Tuning the shortest interatomic distance of SnSe (GeS type) by pressure

Problem: for SnSe (GeS type), which pressure brings the shortest interatomic distance to 2.710 Å within 0.007 Å? Each trial is a PBE+D3(BJ) calculation in the unnamed code. We may compute the crystal at 0, 1.8, 4.2, 9, 18, 30 and 45 GPa and at no other setting.

The first run, at 0 GPa, gives 2.766 Å. So far the result is too high, and pressure usually brings the atoms closer together. This points to 9 GPa, which gives 2.690 Å. Between 0 GPa and 9 GPa the result crosses the target, so the next setting is 4.2 GPa. It gives 2.723 Å. The target 2.710 Å falls between the results for the adjacent settings 4.2 GPa and 9 GPa, and neither lies within the tolerance. The closest result is 2.723 Å, for 4.2 GPa. A linear estimate gives about 6.1 GPa.